### Finding the strain along [110] under uniaxial stress that gives Sc2AlN3 (I4/mmm) the wanted volume per atom

This entry searches for the strain along [110] under uniaxial stress at which the volume per atom of Sc2AlN3 (I4/mmm) is 10.66 Å³, allowing 0.01 Å³. r2SCAN calculations in the unnamed code supply the values. The setup allows runs at 0, +1, +2 and +3 %, with no settings in between or beyond these.

At 0 % the result is 10.49 Å³. So far the result is too low. It is known that stretching a crystal usually gives it more volume. That points to +1 % as the next setting, and it gives 10.55 Å³.

A straight line through the last two runs reaches the target at about +2.8 %. The nearest available setting is +3 %, which gives 10.66 Å³. With this result inside the tolerance, the search is complete after three runs.

For reference, here are all of these runs in the order they were carried out.

| strain (%) | volume per atom (Å³) |
|---|---|
| 0 | 10.49 |
| 1 | 10.55 |
| 3 | 10.66 |